We search 8 crystals of space group R3m that contain selenium for a formation energy of −0.37 eV/atom, within 0.02 eV/atom, and calculate the formation energy for one candidate at a time with PET-OMat-S+D3(BJ) in UPET. Each candidate's mean nearest-neighbour distance is known from earlier calculations. The values are as follows.

| candidate | mean nearest-neighbour distance (Å) |
|---|---|
| InSbTeSe2 | 2.86 |
| Mo2TeSeS2 | 2.48 |
| Zn7Se3S4 | 2.36 |
| Bi3SbTe3Se3 | 2.98 |
| MoSeS | 2.44 |
| ZnCd3SeS3 | 2.44 |
| Cd3HgSe3S | 2.59 |
| Zn3Cd2SeS4 | 2.40 |

To choose the next candidate, I rely on earlier results for crystals of space group R3m that contain selenium: those with a larger mean nearest-neighbour distance mostly have a higher formation energy.

We start with Zn3Cd2SeS4, whose formation energy comes out at −0.73 eV/atom.

This is below the target, so we pick a crystal with a larger mean nearest-neighbour distance next: InSbTeSe2, with a mean nearest-neighbour distance of 2.86 Å. It gives −0.29 eV/atom.

With the result above the target, we turn to a smaller mean nearest-neighbour distance. The candidate Cd3HgSe3S has a mean nearest-neighbour distance of 2.59 Å and gives −0.47 eV/atom.

The search toward the target of −0.37 eV/atom ends without a match. Based on the results and the rule I follow, the mean nearest-neighbour distance should lie between 2.59 Å and 2.86 Å, but none of the candidates I have not yet tried falls there. The closest value belongs to InSbTeSe2: −0.29 eV/atom.